### Which of the crystals that contain lanthanum has the wanted isotopically pure lattice thermal conductivity at 300 K

Goal: among 12 crystals that contain lanthanum, one with an isotopically pure lattice thermal conductivity at 300 K of 4.34 W/(m K), within 0.30 W/(m K). The isotopically pure lattice thermal conductivity at 300 K is calculated per candidate with PBEsol in Quantum ESPRESSO. The mean atomic mass needs no new calculation. Its values for all candidates are:

| candidate | structure | mean atomic mass (u) |
|---|---|---|
| LaClO | P4/nmm | 63 |
| La2SeO2 | P-3m1 | 78 |
| LaSCl | P4/nmm | 69 |
| RbLaSe2 | R-3m | 96 |
| La2S3 | P-3m1 | 75 |
| La2Se3 | P-3m1 | 103 |
| RbLaS2 | R-3m | 72 |
| RbLaO2 | R-3m | 64 |
| LaSF | P4/nmm | 63 |
| LaScO3 | P-6m2 | 46 |
| La2SO2 | P-3m1 | 68 |
| LaOF | R-3m | 58 |

Earlier results for crystals that contain lanthanum suggest a rule. Those with a higher mean atomic mass mostly show a lower isotopically pure lattice thermal conductivity at 300 K, and this steers the choice.

Starting with LaClO, we get 5.15 W/(m K). The value is too high. LaSCl, with a higher mean atomic mass of 69 u, comes next and gives 3.14 W/(m K). Drawing a straight line through the last two results gives a mean atomic mass of about 65 u for the target. Next, then, is RbLaO2 (64 u), with 4.51 W/(m K). This is the crystal the search was looking for.